# Shear strain between [001] and [100] as a control parameter for the minimum direct gap of SiO2 (P4_32_12)

The shear strain between [001] and [100] at which the minimum direct gap of SiO2 (P4_32_12) reaches 5.830 eV, within 0.006 eV, was determined from AM05 calculations performed with ABINIT 10.8.3. The structures used here were obtained from a preceding relaxation with LDA. The search is limited to the values 0, +2.25, +4.5 and +6.75 %, at which calculations can be performed.

At +6.75 %, a value of 5.735 eV was obtained.

The first run was performed at an end of the range of settings and fell short of the target. The remaining candidates therefore lay on one side only, and the calculation was repeated with +2.25 %, giving 5.830 eV.

With this value, the target is reproduced within the tolerance, and the search was terminated.